# Finding the share of Na replaced by K that gives NaMgSb (P4/nmm) a chosen Grüneisen parameter

Using VASP 6.6.1 with PBEsol, we search for the share of Na replaced by K at which NaMgSb (P4/nmm) reaches a Grüneisen parameter of 1.408, within 0.003. Calculations are available only at the following settings: 0, 25, 75 and 100 %.

At 25 %, the first calculation gives 1.399. Too low, then. One result alone does not show the direction, so the next run is at 100 %. The result is 1.248. This takes us further from the target. A run on the other side, at 0 %, gives 1.406. The search therefore ends after three runs, since the result is within the tolerance.